Which share of Ge replaced by Si gives GeSnO4 (Cmmm) a mean nearest-neighbour distance of 1.872 Å, within 0.004 Å? Runs with rigid-ion Morse in LAMMPS are carried out until this is settled. Calculations can be carried out only at the following settings: 0, 25, 50, 75 and 100 %.

Starting at 25 %, the value comes out as 1.893 Å. The value is above the target, and one run alone does not indicate the direction of change. A second run at 0 % gives 1.914 Å. According to a straight line through the last two points, the target lies at roughly 50 %. At 50 %, the nearest available setting, the value is 1.872 Å. Since this is within the tolerance, the search is complete.

The table below lists all runs described above, in the order in which they were carried out.

| share replaced (%) | mean nearest-neighbour distance (Å) |
|---|---|
| 25 | 1.893 |
| 0 | 1.914 |
| 50 | 1.872 |